I looked for a volume per atom of 23.5 Å³, within 0.4 Å³, among 9 crystals of space group P4/mbm. Each candidate was calculated in turn, using PBE+U in VASP. The mean atomic mass is already known for every candidate. Here it is:

| candidate | mean atomic mass (u) |
|---|---|
| Cs2RbCoF5 | 56.1 |
| RbK2CoF5 | 35.3 |
| Gd2Pd2Bi | 147.3 |
| BaGd2PbO5 | 82.1 |
| Na3VF7 | 23.0 |
| Eu2MgRu2 | 106.1 |
| CrHgO3 | 60.1 |
| KNa2NiF5 | 26.5 |
| Eu2Au2Pb | 181.0 |

I chose by mean atomic mass. In earlier results for crystals of space group P4/mbm, crystals with a higher mean atomic mass mostly have a larger volume per atom. The first run was for RbK2CoF5. It gave a volume per atom of 18.7 Å³. Too low. Next was CrHgO3, with a higher mean atomic mass of 60.1 u. The result was 11.6 Å³. That didn't follow the rule. The result for CrHgO3 moved away from the target, so more than mean atomic mass matters here. I kept going. Because the value is too low, the search turns to Eu2Au2Pb, which has a higher mean atomic mass (181.0 u). The calculation gives 28.3 Å³. A linear estimate from the last two results points to a mean atomic mass near 146.3 u. The closest remaining candidate is Gd2Pd2Bi (147.3 u). The result was 23.8 Å³. This one fits, so I stopped here.